# Crystals of space group Pmmn: picking one by its maximum zone-centre phonon frequency without LO shift

Which of these 9 crystals of space group Pmmn has a maximum zone-centre phonon frequency without LO shift of 244 cm⁻¹, within 30 cm⁻¹? We find out by running PBEsol in the unnamed code on one candidate at a time.

We know the mean nearest-neighbour distance of every candidate from earlier calculations. The table shows them.

| candidate | mean nearest-neighbour distance (Å) |
|---|---|
| VCu3 | 2.4936 |
| Nb2O5 | 1.8596 |
| InBi | 3.1103 |
| Cu3Sn | 2.5950 |
| CuAg | 2.6383 |
| HgTe4S | 2.7753 |
| CuIr | 2.5770 |
| RuB2 | 1.9279 |
| Li2VAlO4 | 1.8662 |

For crystals of space group Pmmn, earlier results tell us something useful: when the mean nearest-neighbour distance is larger, the maximum zone-centre phonon frequency without LO shift is mostly lower. So we let the mean nearest-neighbour distance steer the search.

Our first calculation, for RuB2, gives a maximum zone-centre phonon frequency without LO shift of 836 cm⁻¹. The result is above the target, so we go for a larger mean nearest-neighbour distance. With HgTe4S, at 2.7753 Å, we get 208 cm⁻¹. Fitting a straight line to the last two results, we land at a mean nearest-neighbour distance of roughly 2.7267 Å. Among those left, CuAg is closest with 2.6383 Å, and it gives 209 cm⁻¹. The result is below the target, so we go for a smaller mean nearest-neighbour distance. With Cu3Sn, at 2.5950 Å, we get 224 cm⁻¹. This crystal meets 244 cm⁻¹, and we need to look no further.